Locating the biaxial strain in the (001) plane at which Nb2ZnCdS7 (C2) attains a given density

A series of PBEsol calculations in VASP was undertaken to establish the biaxial strain in the (001) plane at which the density of Nb2ZnCdS7 (C2) lies within 0.01 g/cm³ of 3.89 g/cm³. The runs are restricted to -1.5, -0.75, 0, +0.75 and +1.5 %, and no other settings are available.

The initial run was made at +0.75 % and produced 3.81 g/cm³. The value obtained so far is too low. Since stretching a crystal usually lowers its density, the next run was made at 0 %, which gives 3.83 g/cm³. A straight line through the last two runs reaches the target at about -2.25 %. The nearest available setting is -1.5 %, which gave 3.89 g/cm³. The search is therefore complete, having required three runs in total.